# Candidates for a given minimum direct gap among crystals of space group Pmm2

It is to be found which of 14 crystals of space group Pmm2 reaches a minimum direct gap of 1.087 eV to within 0.090 eV. For this, HSE06@PBE calculations in GPAW are run on one candidate at a time. The structures used here had been relaxed beforehand with PBE.

Each candidate is listed below with its mean atomic mass, which was known beforehand.

```
candidate   mean atomic mass (u)
Zn2Hg2SeS3                 88.39
MgZn2O3                    33.84
MgZn2S3                    41.87
Cd3HgSe2S2                 94.99
Ca2TaBiO6                  56.61
AlGaSbAs                   73.35
TaNb3N4                    64.46
MgZn2Te3                   89.64
BC2N                       12.21
Zr2SnPbO6                  60.44
MgZn2Se3                   65.33
BaPbAsBr                  124.84
In6AsP5                    76.56
Cd8Te6SeS                 110.99
```

Earlier results for crystals of space group Pmm2 show that those with a higher mean atomic mass mostly have a smaller minimum direct gap. This trend is used to guide the choice of candidates.

1. A first calculation was made for MgZn2S3, giving 3.430 eV.
2. That is too high, so the next candidate should have a higher mean atomic mass: Cd8Te6SeS, with a mean atomic mass of 110.99 u. It gives 1.143 eV.

The target of 1.087 eV is met by this crystal, so the search is ended here.